### Search over pressure for a wanted minimum direct gap of GaBN2 (Aem2)

Runs with GLLB-SC in GPAW were made to find the pressure at which GaBN2 (Aem2) had a minimum direct gap of 5.054 eV, within 0.006 eV. All structures used here had been relaxed beforehand with r2SCAN+rVV10. Calculations could be carried out only at 0, 1, 2 and 4 GPa.

The search began at 4 GPa, which gave 5.143 eV. A value that was too high came from the first run, which had used the setting at the end of the range. The search therefore continued with 2 GPa on the only side left, and this run gave 5.078 eV. Following a straight line through the last two points, the target was expected at about 1.3 GPa. The next run, at 1 GPa, gave 5.054 eV. This was within the tolerance of the target, and the search ended after three runs.